Finding the uniaxial strain along z that gives RbBr (rock salt) the wanted pressure

The question is at which uniaxial strain along z the pressure of RbBr (rock salt) reaches 0.09 GPa, within 0.03 GPa. We answer it with PBEsol calculations in the unnamed code. Runs exist for -3, -2.5, -2, -1.5, -1, -0.5, +0.5, +1, +2 and +2.5 %. Those are the only settings we can pick from.

So first we try -1.5 %. That gives 0.24 GPa. The value so far is too high. We know that stretching a crystal lowers the pressure in it, so the next setting should lie on the side that corrects this. That points to +2 %, which gives -0.24 GPa.

If we draw a straight line through the last two runs, it reaches the target at about -0.41 %. The nearest setting we can use is -0.5 %, and that gives 0.08 GPa. This result is within the tolerance, which ends the search.